Calculations with PET-OMAD-S in UPET were used to find which of 15 crystals that contain indium has an elastic constant C13 of 29 GPa, within 3 GPa. We calculated one candidate at a time.

For each candidate, the volume per atom has been calculated previously. The values are collected below.

| candidate | structure | volume per atom (Å³) |
|---|---|---|
| Ga3In2P5 | R3m | 22.21 |
| AlIn5As3P3 | P3m1 | 25.90 |
| Ba2TaInO6 | P4/mmm | 14.30 |
| InAlSb2 | I-42d | 31.67 |
| Ga3InSb3As | R3m | 28.44 |
| InAg9AuSn | P4mm | 17.52 |
| AlIn3P4 | P3m1 | 24.11 |
| InAs | wurtzite | 28.27 |
| Zn2GaIn3O8 | R-3m | 12.14 |
| GaInO2 | R-3m | 12.75 |
| InTlS2 | R-3m | 23.42 |
| InB4Sb5 | R3m | 20.56 |
| Sc4In3N7 | R-3m | 11.74 |
| In2HgTe4 | I-4 | 34.33 |
| GaIn3As2P2 | R3m | 25.46 |

In earlier results for crystals that contain indium, crystals whose volume per atom is larger mostly have a lower elastic constant C13. We rely on this trend when selecting candidates.

The first candidate was InB4Sb5, with an elastic constant C13 of 46 GPa. With the result above the target, we turned to GaIn3As2P2, whose volume per atom of 25.46 Å³ is larger. It yielded 35 GPa. Drawing a straight line through the last two results gives a volume per atom of about 28.13 Å³ for the target. We chose InAs, at 28.27 Å³, and obtained 30 GPa. It is therefore the crystal that was looked for. The search required three runs.